# Selecting among crystals that contain boron by band gap

Which of 12 crystals that contain boron has a band gap of 1.890 eV, within 0.300 eV? Calculations in the unnamed code with HSE06 answer this, one candidate after another. All structures had already been relaxed with PBE. This is a different method from the one used for the values. The following table gives one known value per candidate, the mean atomic mass.

```
candidate	mean atomic mass (u)
ScBO3 (R-3c)	20.75
Zn2Co6BN (P4/mmm)	50.92
BPO4 (I-4)	17.63
Al3In2BN6 (P3m1)	33.79
InBSb2 (P-4m2)	92.29
VMnB2O6 (R-3)	22.35
In3B2N5 (R3m)	43.61
LuB3O6 (C2)	30.34
B3BiO6 (C2)	33.74
AlBSb2 (P-4m2)	70.33
BAs (zinc blende)	42.87
B2SbN (P3m1)	39.35
```

Earlier results for crystals that contain boron show a pattern. Those with a higher mean atomic mass mostly have a smaller band gap. This guides our choice among them.

We start with In3B2N5. The calculation gives 1.381 eV.

This is below the target. A lower mean atomic mass should help. BAs has a mean atomic mass of 42.87 u, and its result is 1.858 eV.

This value is close enough to 1.890 eV. The search is complete after two runs.